We seek the share of Se replaced by S at which GaSe (R3m) has a density of 4.1 g/cm³, to within 0.1 g/cm³, and we use rVV10 in the unnamed plane-wave code to find it. We can run the calculation only at 0, 25, 50, 75 and 100 %.

We begin at 0 % and obtain 4.8 g/cm³.

An extreme setting starts the search, and its result exceeds the target. This leaves candidates on one side only. Among them, 50 % comes next and gives 4.3 g/cm³.

The last two runs, joined by a straight line, point to roughly 70 %. We choose 75 %, the nearest available setting, and find 4.1 g/cm³.

Here the result reaches the target of 4.1 g/cm³ within the tolerance, and the search ends.